Calculations with PBEsol, run in VASP, are used here to find the biaxial strain in the (001) plane that brings the volume per atom of MgNi3C (Pm-3m) to 10.455 Å³ within 0.020 Å³. Runs are possible at -3, -2, -1 and 0 %, and at no other settings.

A first calculation is made at -1 %. It returns 10.604 Å³. The result so far is too high, and physics points the way: stretching a crystal usually gives it more volume. Moving accordingly to -2 % gives 10.462 Å³. Close enough: the search is complete.